# On the strain along [100] under uniaxial stress required for a chosen volume per atom in BaSrTa2O6 (P4/mmm)

The aim is to find the strain along [100] under uniaxial stress that brings the volume per atom of BaSrTa2O6 (P4/mmm) to 13.304 Å³ with a tolerance of 0.010 Å³. Calculations are carried out at the PET-MAD-S 1.6 level in UPET. The search is restricted to the discrete settings -1.6, -0.8, 0, +0.8 and +1.6 %.

A first run is performed at 0 % and gives 13.331 Å³. The present value is too high. Because stretching a crystal usually gives it more volume, the appropriate next setting is -0.8 %, and this yields 13.259 Å³. The target of 13.304 Å³ is bracketed by the neighbouring settings -0.8 % and 0 %, but both results lie outside the tolerance. The best available setting is 0 %, which gives 13.331 Å³, and a straight-line interpolation puts the target at approximately -0.30 %.